# Share of Ga replaced by B required for a target density in GaAlN2 (P3m1)

This search determines the share of Ga replaced by B that gives GaAlN2 (P3m1) a density of 4.24 g/cm³ within 0.09 g/cm³. Each run is a PET-MAD-S 1.6 calculation in UPET. Results can be obtained for 0, 33.3, 66.7 and 100 %, and for no setting in between or beyond.

A first run at 100 % yields 3.33 g/cm³. Starting from an extreme setting gave a value that is too low. That leaves settings on one side only, and the next run, with 66.7 %, gives 3.99 g/cm³. Since the last step fell short of the target, the next setting is 33.3 %. The result is 4.44 g/cm³. The results for 33.3 % and 66.7 % enclose 4.24 g/cm³, yet both fall outside the tolerance, and these two settings are neighbours. The best available result is therefore 4.44 g/cm³, from 33.3 %. On a straight line between the two, the target is reached at about 48 %.